For Sn6As3I2Cl (C2/m), which pressure brings the lattice parameter b to 12.7671 Å, within 0.0100 Å? We calculate it with MACE-MPA-0, using MACE. Only 0, 0.5, 1 and 1.5 GPa are possible settings for a run here.

We start at 0 GPa and get 12.9623 Å. We are too high at the moment. We know that pressure usually shortens the lattice parameters. That points to 0.5 GPa, which gives 12.8954 Å.

A linear estimate through the last two runs points to about 1.46 GPa. We run the nearest setting, 1.5 GPa, and obtain 12.7697 Å. The result matches 12.7671 Å within the tolerance, which ends the search after three runs.